Finding the pressure that gives ZnCdTe2 (P-4m2) a chosen density

The goal here is to find the pressure at which ZnCdTe2 (P-4m2) has a density of 5.85 g/cm³, within 0.02 g/cm³. We answer this with r2SCAN, using VASP 6.6.1. Keep in mind that the settings are fixed in advance. Only 0, 1.5, 3 and 4.5 GPa can be used.

The search begins with a run at 0 GPa, which gives 5.66 g/cm³. At this point the value is too low. It is known that pressure raises the density, so the search moves to 3 GPa. The result there is 6.00 g/cm³. A linear estimate from the last two runs puts the target near 1.7 GPa. The nearest setting we can use is 1.5 GPa. It gives 5.84 g/cm³. This is within the tolerance, so the search ends after three runs.